Task: among 10 crystals that contain selenium, find one with a band gap of 1.8 eV to within 0.1 eV. Candidates are calculated one after another with HSEsol in VASP. Structures come from an earlier relaxation with PBE. Known mean atomic mass values for the candidates:

| candidate | mean atomic mass (u) |
|---|---|
| Sc3CuTeSeS3 (P-6) | 56 |
| Li2GeSe2S (Cc) | 46 |
| Cd2SeS (P3m1) | 84 |
| CsBiTeSe (Pmm2) | 137 |
| In2CdSe4 (Ama2) | 94 |
| Zn3Cd4Te6Se (R3m) | 106 |
| Ag3BSe3 (R-3c) | 82 |
| CaTi2PbSeO5 (Amm2) | 50 |
| Zn3Cd2TeSe4 (Imm2) | 86 |
| MgHgTeSe (Pmm2) | 108 |

In earlier results for crystals that contain selenium, those with a higher mean atomic mass mostly showed a smaller band gap. So we lean on the mean atomic mass when choosing.

The first run is CaTi2PbSeO5, giving 2.1 eV.

Since the value exceeds the target, the next candidate is Sc3CuTeSeS3, whose mean atomic mass is higher at 56 u. Its result is 1.8 eV.

Sc3CuTeSeS3 does it, with 1.8 eV. That is two runs in total.